Which of 13 crystals of space group I-4m2 has a shear modulus of 45 GPa, within 5 GPa? Runs with PET-OMat-S in UPET test one candidate at a time. Known values of mean nearest-neighbour distance from earlier calculations are given in the table for each candidate.

\begin{tabular}{lr}
\hline
candidate & mean nearest-neighbour distance (Å) \\
\hline
Si4SnC5 & 1.93 \\
GePb3C2 & 2.43 \\
GdCoAgB2 & 2.20 \\
GaIn2Bi3 & 2.90 \\
MgCu4O5 & 1.96 \\
TiSi4C5 & 1.91 \\
Al5As3P2 & 2.43 \\
Ga3As2P & 2.45 \\
BaFeHgAs2 & 2.84 \\
YSc2InN4 & 2.26 \\
TiNbCN & 2.16 \\
CdCo2O3 & 2.04 \\
VMnC & 1.93 \\
\hline
\end{tabular}

Earlier data on crystals of space group I-4m2: mean nearest-neighbour distance and shear modulus mostly move in opposite directions. So a larger mean nearest-neighbour distance points to a lower shear modulus. This guides the selection.

Start with BaFeHgAs2. The run gives 17 GPa. Too low. So the next candidate has a smaller mean nearest-neighbour distance. This is Ga3As2P, at 2.45 Å. Result: 40 GPa. It matches 45 GPa within the tolerance. The search ends with this crystal.